A survey of crystals that contain nitrogen in search of a wanted density

Suppose we need a crystal with a density of 9.614 g/cm³, within 0.400 g/cm³, from a set of 14 crystals that contain nitrogen. Calculations with vdW-DF-cx in SIESTA are done for one candidate after another.

For each candidate, the mean atomic mass is known in advance, as listed here.

| candidate | structure | mean atomic mass (u) |
|---|---|---|
| ZrTiN | Pmn2_1 | 51.03 |
| HfPbN2 | P4/nmm | 103.43 |
| YSc2AlN4 | P2/m | 32.73 |
| Y3InN4 | R-3m | 54.70 |
| Ta4WN4Cl4 | P3m1 | 85.04 |
| Al4AsPN2 | P-42m | 30.23 |
| CuC2S2N2 | P-1 | 25.67 |
| HfTiN | Pmn2_1 | 80.12 |
| Ga2PN | P-6m2 | 46.11 |
| WN | NiAs type | 98.92 |
| ZnSiN2 | P3m1 | 30.37 |
| ScB2N3 | Fmm2 | 18.10 |
| ZrHf5N6 | P2/m | 88.98 |
| Hf3TiN4 | R-3m | 79.92 |

For crystals that contain nitrogen, a higher mean atomic mass mostly goes with a higher density, as earlier results show. We use this to choose among the candidates.

The first candidate is Y3InN4, and its density comes out as 6.454 g/cm³.

Since the result is too low, we move to HfTiN, whose mean atomic mass of 80.12 u is higher. Its result is 9.699 g/cm³.

The result agrees with 9.614 g/cm³ within the tolerance, so this is the crystal that was sought.